The objective is a minimum direct gap of 3.14 eV for LaGaO3 (R-3c), to within 0.04 eV, by adjusting the biaxial strain in the (0001) plane. Each run is a PBE calculation in CP2K 2026.2. Calculations are available only at the following settings: -1.2, 0, +1.2 and +2.4 %.

The search begins at 0 %, which gives 3.37 eV.

With the value too high and only one run available, the correct direction is unknown. A run at +1.2 % gives 3.12 eV.

This is within the tolerance of the target, and the search ends.